Here is the search for a volume per atom of 10.24 Å³, within 0.30 Å³, among 16 crystals that contain oxygen. Each candidate was calculated in turn with r2SCAN+D3(BJ)-ATM in the unnamed code.

Each candidate's mean atomic mass was known in advance:

\begin{tabular}{lr}
\hline
candidate & mean atomic mass (u) \\
\hline
Li2O (antifluorite) & 9.96 \\
LaAl2BiO6 (R32) & 49.78 \\
BaPdS2O (Cmcm) & 64.77 \\
InHO (Fddd) & 43.94 \\
Ba2ZrTiO6 (P4/mmm) & 50.97 \\
ZrHfO4 (Pmmn) & 55.62 \\
Sr2NbGaO6 (Fm-3m) & 43.39 \\
SrCaO2 (P4/mmm) & 39.92 \\
Al3InO6 (R-3) & 29.18 \\
ZrSiO4 (Cmmm) & 30.55 \\
NbAsO4 (P-1) & 38.64 \\
GaInO3 (Cmc2\_1) & 46.51 \\
HfSi3O8 (P2/m) & 32.56 \\
CaCu2O3 (Pmmn) & 35.86 \\
Zn3CdO4 (P3m1) & 46.57 \\
InOF (Fddd) & 49.94 \\
\hline
\end{tabular}

For crystals that contain oxygen, previous results suggest that the mean atomic mass and the volume per atom mostly rise together. Candidates with a higher mean atomic mass should therefore have a larger volume per atom, and I chose on that basis. I started with InHO, which gave 11.81 Å³. Since the result was too high, I moved to a crystal with a lower mean atomic mass, CaCu2O3 (35.86 u), and got 11.99 Å³. The result for CaCu2O3 moved away from the target, against the rule of thumb, so the mean atomic mass is clearly not all that counts. Since the result was too high, I moved to a crystal with a lower mean atomic mass, Al3InO6 (29.18 u), and got 9.45 Å³. The last two results, joined by a straight line, point to a mean atomic mass of about 31.26 u. Among those left, ZrSiO4 is closest with 30.55 u. Its result was 10.24 Å³. That matches the target of 10.24 Å³, so the search among the crystals ended here after four runs.